### Finding the strain along [001] under uniaxial stress at which Si8Ge3C5 (Cm) attains a chosen uniaxial stress

The aim here is to find at which strain along [001] under uniaxial stress the uniaxial stress of Si8Ge3C5 (Cm) comes to -2.5 GPa, within 0.5 GPa. I answer this with PBEsol calculations in VASP. Calculations can be carried out only at the following settings: -2.4, -1.2, +1.2 and +2.4 %.

My first run used +1.2 % and gave a value of 2.7 GPa.

It is known that more stretching needs more tensile stress. As my value so far was too high, I moved to -2.4 %, where the calculation gave -4.7 GPa.

The last two runs, joined by a straight line, point to about -1.3 %. At -1.2 %, the closest available setting, I obtained -2.2 GPa.

The result agrees with the target within the tolerance, and the search was complete after three runs.